### Which of the crystals of space group P2_1/m meets a set band gap

Using VASP 6.6.1 with rev-vdW-DF2, we calculate the band gap of 14 crystals of space group P2_1/m one at a time, until one reaches 0.518 eV within 0.100 eV. From earlier calculations, the mean nearest-neighbour distance of every candidate is already known:

<table>
<tr><th>candidate</th><th>mean nearest-neighbour distance (Å)</th></tr>
<tr><td>PbSnS2</td><td>2.7214</td></tr>
<tr><td>HfS2</td><td>2.5565</td></tr>
<tr><td>Ge3SO6</td><td>1.7235</td></tr>
<tr><td>HfPtSe4</td><td>2.5772</td></tr>
<tr><td>Cd3SO6</td><td>1.8749</td></tr>
<tr><td>Ti2Te3Se</td><td>2.6956</td></tr>
<tr><td>ZnSnO2</td><td>2.0461</td></tr>
<tr><td>P4S5</td><td>2.1309</td></tr>
<tr><td>PtSeS</td><td>2.4451</td></tr>
<tr><td>Sn2Se3S</td><td>2.6789</td></tr>
<tr><td>ZrS3</td><td>2.3488</td></tr>
<tr><td>ZrTe2S</td><td>2.7272</td></tr>
<tr><td>Ca3SO6</td><td>1.8658</td></tr>
<tr><td>MoS2</td><td>2.4146</td></tr>
</table>

Guiding the search is a trend seen earlier in crystals of space group P2_1/m, whose members with a larger mean nearest-neighbour distance mostly show a smaller band gap.

1. Starting from Ti2Te3Se, the calculated band gap is 0.000 eV.
2. With the result too low, we turn to HfS2, which has a smaller mean nearest-neighbour distance (2.5565 Å). Result: 1.008 eV.
3. The linear estimate from the last two results is a mean nearest-neighbour distance of about 2.6241 Å. HfPtSe4, with 2.5772 Å, is nearest among those left and gives 0.484 eV.

The search is therefore over: this crystal meets 0.518 eV.